### Biaxial strain in the (0001) plane required for a target density in HfTiTaN3 (P-3m1)

Question: at which biaxial strain in the (0001) plane does the density of HfTiTaN3 (P-3m1) reach 11.72 g/cm³, within 0.01 g/cm³? The answer is obtained from CHGNet 0.3.0 calculations in the chgnet package. Calculations are available only at -1.5, -0.75, 0, +0.75 and +1.5 %.

An initial calculation at 0 % gives 11.62 g/cm³.
It is known that stretching a crystal usually lowers its density. As the value so far is too low, the search continued with −1.5 %. The result was 11.72 g/cm³.
This satisfies the tolerance for the target value 11.72 g/cm³, and the search ends after two runs.